Finding the biaxial strain in the (001) plane that gives Si3N4 (I-43d) a target density

The question here is at which biaxial strain in the (001) plane the density of Si3N4 (I-43d) reaches 3.511 g/cm³, within 0.004 g/cm³. We answer it with PET-OMAD-S+D3(BJ) calculations in UPET 0.3.1. Runs can be done at 0, +1, +2 and +3 %, but not at any setting in between or beyond.

We start at +3 % and get 3.421 g/cm³.

So far the value is too low. Since stretching a crystal usually lowers its density, the next setting to try is +1 %, which gives 3.477 g/cm³.

Drawing a straight line through the last two points puts the target near -0.2 %, so we run at 0 %, the closest setting available, and get 3.510 g/cm³.

That is close enough to the target of 3.511 g/cm³, so the search ends after three runs.